This page tracks a search for the pressure that brings the density of SiSnPb2Sb4 (I-4) to 8.337 g/cm³ within 0.030 g/cm³, with each run done in VASP at the PBEsol level. Because runs can only be done at 0, 1.5, 3 and 4.5 GPa, the question has to be settled at one of these settings.

The first run, at 4.5 GPa, gives 8.503 g/cm³. Our current value is too high. Physics points the way here: pressure raises the density. Following that, we moved to 3 GPa and obtained 8.333 g/cm³. The run at 3 GPa gives 8.333 g/cm³, which meets the target of 8.337 g/cm³. In total, two runs were needed.